In search of the right biaxial strain in the (001) plane: the volume per atom of La2Ga3Ir2Sb3 (Cm)

My question here is simple: what biaxial strain in the (001) plane brings the volume per atom of La2Ga3Ir2Sb3 (Cm) to 22.58 Å³, give or take 0.03 Å³? To find out, I ran PET-MAD-S 1.6 calculations in UPET 0.3.1. The settings available to me were limited to -1, 0, +1 and +2 %.

The first calculation, at +2 %, comes out at 23.29 Å³. So far the value was too high. It is well established that stretching a crystal usually gives it more volume, so the next setting to try was 0 %, and it gave 22.82 Å³. The linear estimate from the last two runs is about -1.0 %. The nearest setting I can use is -1 %, which gives 22.60 Å³. That meets the target: at -1 %, the value is 22.60 Å³, after three runs in total.